Aim: among 12 crystals with the spinel structure, find one with a density of 5.228 g/cm³, within 0.070 g/cm³. Candidates are calculated one by one with PBEsol in VASP.

Already known for all candidates is the mean atomic mass:

| candidate | mean atomic mass (u) |
|---|---|
| Mn2SiO4 | 28.9 |
| Cr2FeO4 | 32.0 |
| Mg2SiO4 | 20.1 |
| Ga2FeO4 | 37.0 |
| Co2NiTe4 | 98.1 |
| V2CdSe4 | 75.7 |
| AlFe2O4 | 29.0 |
| Cr2CdO4 | 40.1 |
| CdNi2O4 | 42.0 |
| CuRh2S4 | 56.8 |
| GeFe2O4 | 35.5 |
| MgCr2Se4 | 63.5 |

For crystals with the spinel structure, earlier results suggest that the density is mostly higher where the mean atomic mass is higher, so the choice follows the mean atomic mass.

1. The first candidate, Mn2SiO4, gives 4.622 g/cm³.
2. Since the result falls short of the target, the next candidate is chosen with a higher mean atomic mass. This is Cr2CdO4, with a mean atomic mass of 40.1 u, and its calculation yields 5.879 g/cm³.
3. Linear estimate: a mean atomic mass of about 34.3 u. Nearest remaining candidate GeFe2O4 (35.5 u), result 5.682 g/cm³.
4. This is too high. The next candidate should have a lower mean atomic mass. AlFe2O4, at 29.0 u, gives 4.778 g/cm³.
5. A straight line through the two latest results reaches the target at a mean atomic mass of about 32.2 u. Next is Cr2FeO4, the closest left at 32.0 u, giving 5.242 g/cm³.

This crystal is the one the search was looking for.